The goal is a mean nearest-neighbour distance of 2.07 Å, within 0.01 Å, for KLaRu2O6 (Amm2), and the setting we vary is the biaxial strain in the (001) plane. All runs use PBEsol in the unnamed code. The settings open to us are 0, +1.5, +3 and +4.5 %, and no runs are possible in between.

At +4.5 %, the first calculation yields 2.11 Å. Our current value is too high. Physics points the way here: stretching a crystal usually moves its atoms apart. Following that, we moved to +1.5 % and obtained 2.09 Å. The last step went the right way but not far enough, so the next run goes further, to 0 %. It gives 2.07 Å. This lies within the tolerance of the target, so the search ends here, after three runs.